# Screening films that contain germanium for a target work function

In this example we search 10 films that contain germanium for one with a work function of 4.39 eV, within 0.01 eV. Each candidate's work function is calculated in turn with PBE in VASP 6.6.1. Earlier calculations provide the following values of the mean nearest-neighbour distance for the candidates.

```
candidate,crystal structure,film,mean nearest-neighbour distance (Å)
CoGe(100),–,"11 Å, Co at the surface",2.355
CrGeTe2(10-10),P-3m1,10.8 Å,2.825
Ir2SiGe(100),P2_1,9.7 Å,2.485
Pt2SiGe(010),Pmn2_1,11.6 Å,2.467
Ni2Ge(010),Pnma,3.8 Å,2.420
Pd2Ir2SiGe(11-20),P3m1,4.1 Å,2.421
W2Si3Ge(010),Amm2,9.2 Å,2.541
GeSn(11-20),NiAs type,6.2 Å,2.824
RhGe(001),–,"10 Å, Ge at the surface",2.468
NiPtGe2(010),Pmc2_1,18.2 Å,2.423
```

Earlier results for films that contain germanium show that those with a larger mean nearest-neighbour distance mostly have a smaller work function. We use this to guide our choice. The search starts with CrGeTe2(10-10), for which we obtain 4.35 eV. Since the value is too low, we look for a smaller mean nearest-neighbour distance. GeSn(11-20) has 2.824 Å, and its result is 4.39 eV. This is within the tolerance, so this crystal is the one we were looking for.